Matching a wanted mean nearest-neighbour distance within crystals that contain phosphorus

This section looks for a mean nearest-neighbour distance of 1.9669 Å, within 0.0100 Å, among 10 crystals that contain phosphorus. We compute the mean nearest-neighbour distance of each candidate separately, with PBEsol in VASP 6.6.1. Each candidate is listed below with its known mean atomic mass.

| candidate | structure | mean atomic mass (u) |
|---|---|---|
| AlIn3As2P2 | Fmm2 | 72.9 |
| AlGa7P8 | P-4m2 | 47.7 |
| Li3AgPCl | R3m | 32.5 |
| GaIn3Sb2P2 | Amm2 | 90.0 |
| In4As3P | P-43m | 89.4 |
| Ga6AsP5 | C222 | 54.0 |
| CdNi3P | Pm-3m | 63.9 |
| B4AsP3 | R3m | 26.4 |
| Cr6As5P | R32 | 59.8 |
| In4AsPN2 | I-42m | 74.1 |

Among crystals that contain phosphorus, earlier results link a higher mean atomic mass to a larger mean nearest-neighbour distance in most cases. This guides the search.

In4AsPN2 is calculated first. It gives 2.3095 Å. Since the result is too high, B4AsP3 comes next. Its mean atomic mass of 26.4 u is lower. The calculation gives 1.9641 Å. This meets the target of 1.9669 Å, so the search ends here.